## Target band gap among crystals that contain caesium

Target: band gap of 2.45 eV (tolerance 0.20 eV). Candidates: 11 crystals that contain caesium. Method: HSE06, PySCF, one candidate per run. Before the property calculations, each structure was relaxed with PBEsol.

Known values of mean atomic mass for all candidates:

```
candidate,structure,mean atomic mass (u)
Cs3Bi,Fm-3m,151.9
Cs2BrCl,P4/mmm,95.3
Cs4BrN,P-43m,104.3
Cs2Se,antifluorite,114.9
CsRbH2,P4/mmm,55.1
Cs2HgS,Heusler,124.6
CsRbSe,P4/nmm,99.1
CsLiTe,P4/nmm,89.1
Cs2HgSe,Heusler,136.3
Cs4ICl3,Im-3m,95.6
Cs2HgTe,Heusler,148.5
```

Trend used for selection, valid for crystals that contain caesium: a higher mean atomic mass usually goes with a smaller band gap, according to earlier results.

The first candidate is Cs4ICl3. Its band gap is 5.68 eV. Above target. A candidate with a higher mean atomic mass is taken: Cs3Bi, mean atomic mass = 151.9 u, giving 0.93 eV. Fitting a straight line to the last two points gives a mean atomic mass of about 133.9 u. Cs2HgSe, at 136.3 u, is the nearest match left. It yields 2.28 eV. This is the crystal being searched for, and the search ends.